### Screening crystals that contain gallium for a target volume per atom

Which of 13 crystals that contain gallium has a volume per atom of 11.733 Å³, within 0.600 Å³? I calculate the volume per atom candidate by candidate with PET-OMAD-S in UPET.

The table lists the known mean atomic mass of each candidate.

```
candidate   structure  mean atomic mass (u)
Ga5InAs4P2         Pm                  68.8
AlGa3SbAs3       P3m1                  72.8
Al4Ga2Sb5N       P3m1                  72.5
Ga5As3P2          R3m                  63.5
ScAlGa2N4          Pm                  33.4
Al5GaP6            Cm                  32.5
AlGaInP3           Cm                  50.7
YAlGaInN4          Cm                  44.6
AlGa2Cu3S6       C2/m                  45.8
GaAgO2           R-3m                  52.4
GaIn3AsP3        Amm2                  72.8
GaIn2SbAs2       P3m1                  95.2
YAl2GaN4         Cmmm                  33.6
```

In earlier results for crystals that contain gallium, the ones with a higher mean atomic mass have mostly shown a larger volume per atom. This guides which candidate I try next. I begin with Ga5As3P2 and obtain a volume per atom of 21.633 Å³. Too high. The next candidate has a lower mean atomic mass: ScAlGa2N4 (33.4 u). The result is 11.815 Å³. That matches the target of 11.733 Å³ within the tolerance, and I stop after two runs.